We are looking among 16 crystals that contain zinc for one with a band gap of 0.66 eV, give or take 0.08 eV. Candidates are calculated one by one with PBE+D4 in CP2K. All structures used here come from an earlier relaxation with PBE.

For reference, the known values of mean atomic mass are:

| candidate | mean atomic mass (u) |
|---|---|
| Zn3SeS2 (C222) | 56.5 |
| Na2ZnSi2O6 (Fdd2) | 24.0 |
| ZnCdHg2S4 (Cm) | 88.4 |
| Zn4CdTe5 (I-4m2) | 101.2 |
| Mg2Zn3CdO6 (C2) | 37.8 |
| Zn2Hg2Te3Se (Pm) | 124.2 |
| ZnHgTeSe (R3m) | 118.1 |
| ZnSiBi2 (R3m) | 127.9 |
| Ba4MgZnAs4 (I222) | 93.9 |
| Zn2CdHgSe4 (P3m1) | 95.0 |
| MgZn2CdO4 (Amm2) | 41.4 |
| MgZn4S5 (R3m) | 44.6 |
| MgZnCd6Hg2Te10 (Pm) | 122.1 |
| MgZn2CdO4 (Cm) | 41.4 |
| ZnO (zinc blende) | 40.7 |
| Zn5Se3S2 (I-4m2) | 62.8 |

Earlier results for crystals that contain zinc show that a higher mean atomic mass mostly goes with a smaller band gap. We use that to guide the choice.

1. First up is ZnHgTeSe, with a band gap of 0.00 eV.
2. Since the value is too low, we try Ba4MgZnAs4, which has a lower mean atomic mass of 93.9 u. Result: 0.72 eV.

The search is done, since this crystal is the match. Total: two runs.